## Determination of the biaxial strain in the (0001) plane at which CoCuPt (P3m1) attains a specified density of states near the Fermi level

The aim is a density of states near the Fermi level of 1.11 states/eV per atom (tolerance 0.01 states/eV per atom) for CoCuPt (P3m1), to be reached by adjusting the biaxial strain in the (0001) plane. All runs are carried out with Quantum ESPRESSO 7.5 at the PBE level. The available settings are restricted to 0, +1.5, +3 and +4.5 %.

Starting at 0 %, the calculation yields 0.96 states/eV per atom. At the outermost setting used in the first run, the value came out too low, which leaves only the settings on one side. Of these, +1.5 % is taken next and gives 1.00 states/eV per atom. From a straight line through the two latest points, the target is expected at about +5.6 %. A run at +4.5 %, the nearest possible setting, gives 1.11 states/eV per atom. With this result inside the tolerance, the search is complete after three runs.